MgZnGe2O6 (R3): search over strain along [11-20] under uniaxial stress for a target mean nearest-neighbour distance

I want to find the strain along [11-20] under uniaxial stress at which the mean nearest-neighbour distance of MgZnGe2O6 (R3) reaches 1.863 Å, within 0.001 Å, using rigid-ion Morse calculations in LAMMPS 22 Jul 2025. For this, I am restricted to runs at -2.4, -1.6, -0.8 and 0 %.

The first run, at 0 %, gives 1.876 Å. So far the result is too high. I know that stretching a crystal usually moves its atoms apart, so the next setting to try was -1.6 %. It gave 1.867 Å. The last two runs, joined by a straight line, point to about -2.31 %. The closest I can take is -2.4 %, which gives 1.863 Å. Close enough to 1.863 Å. Search done.